I looked for a crystal with an effective electron mass of 0.385 mₑ, within 0.010 mₑ, among 9 crystals of three elements, working through them one at a time with r2SCAN+D4 in VASP. The geometries come from an earlier relaxation with r2SCAN, not from these calculations. For each candidate, the minimum direct gap is known from earlier calculations. Here they are:

```
candidate           minimum direct gap (eV)
Ca5ZnO6 (P-6m2)                         3.0
Al5GaN6 (P31m)                          4.4
Be7HgTe8 (Pm)                           1.6
CaCu2O2 (I4_1/amd)                      1.7
MgHg4S5 (I-4)                           0.6
Zn5Te3Se2 (Cm)                          1.6
Mg7HgTe8 (Pm)                           1.7
Al3SbAs2 (Cm)                           1.5
Mg5ZnO6 (P-6m2)                         3.5
```

Earlier results for crystals of three elements show that those with a larger minimum direct gap mostly have a larger effective electron mass, and I used this to guide the choice. The first candidate was Be7HgTe8, with an effective electron mass of 0.267 mₑ. Being too low, the result pointed to a crystal with a larger minimum direct gap. That was Mg5ZnO6, at 3.5 eV, with a result of 0.384 mₑ. That makes this crystal the one being looked for, and the search stops here.